The search covers 11 crystals that contain titanium and looks for an elastic constant C11 of 181.6 GPa within 10.0 GPa. Each candidate is calculated in turn with r2SCAN in the unnamed plane-wave code.

The formation energy of every candidate is known from earlier calculations and is listed below.

| candidate | structure | formation energy (eV/atom) |
|---|---|---|
| TiAlCu | P3m1 | -0.06 |
| HfTi2C3 | P-3m1 | -1.03 |
| HfTiB2 | P4/mmm | -0.38 |
| HfTi2CN2 | I4/mmm | -1.61 |
| TiNbRuMo | F-43m | -0.39 |
| TiCo2Si2 | I4/mmm | -0.56 |
| ZrTi2NbN4 | P4mm | -1.70 |
| TiH2 | I4/mmm | -0.55 |
| ZrTiN2 | P4/mmm | -1.87 |
| TiAgPtRu | F-43m | -0.24 |
| TiAl2Pt | P3m1 | -0.45 |

Among crystals that contain titanium, earlier results show that a higher formation energy mostly goes with a lower elastic constant C11. This guides the choice of candidates. The first candidate is TiNbRuMo, with an elastic constant C11 of 403.4 GPa. Since the value is too high, the next candidate is TiAlCu, whose formation energy is higher (-0.06 eV/atom). Result: 188.4 GPa. With this crystal the target 181.6 GPa is met, and the search ends after two runs.